# Setting the shortest interatomic distance of Cs2AgBiBr6 (Fm-3m) by means of isotropic strain

This section looks for the isotropic strain that gives Cs2AgBiBr6 (Fm-3m) a shortest interatomic distance of 2.73 Å, within 0.01 Å. All runs use PBEsol in the unnamed code. Calculations are available only at -3, -2.25, -1.5, -0.75 and 0 %.

A first calculation at 0 % yields 2.75 Å. A result that is too high calls for a change of setting. The change is chosen because stretching the lattice lengthens the bonds. −0.75 % is taken next. It yields 2.73 Å. This value is close enough to the target. The search is complete.